Here the question is which of 11 crystals that contain osmium reaches a density of states near the Fermi level of 0.53 states/eV per atom, give or take 0.02 states/eV per atom. The density of states near the Fermi level is computed for one candidate at a time, with PBEsol in VASP 6.6.1. The table below gives the mean nearest-neighbour distance for each candidate, taken from earlier calculations.

```
candidate  structure  mean nearest-neighbour distance (Å)
Na2TaOsO6        R-3                                2.049
OsS2          rutile                                2.310
Sr2CaOsO6      Fm-3m                                2.137
Na2OsBr6       Fm-3m                                2.706
LuYCuOs        F-43m                                2.899
FeOsBi2I2       P2/m                                2.598
AlOs2Mo      Heusler                                2.641
OsTcO6        P4/mmm                                1.859
Zn4OsN4        P-43m                                2.028
LaYMgOs        F-43m                                3.096
HoOs2Sn2      I4/mmm                                2.746
```

Among crystals that contain osmium, a larger mean nearest-neighbour distance has mostly gone with a higher density of states near the Fermi level in earlier results. This guides which candidate to try next.

LaYMgOs is the first candidate. Its result is 0.72 states/eV per atom.

Since the result is above the target, the next candidate should have a smaller mean nearest-neighbour distance. We choose LuYCuOs (2.899 Å), which gives 0.52 states/eV per atom.

With this result inside the tolerance, the search stops here, after two runs.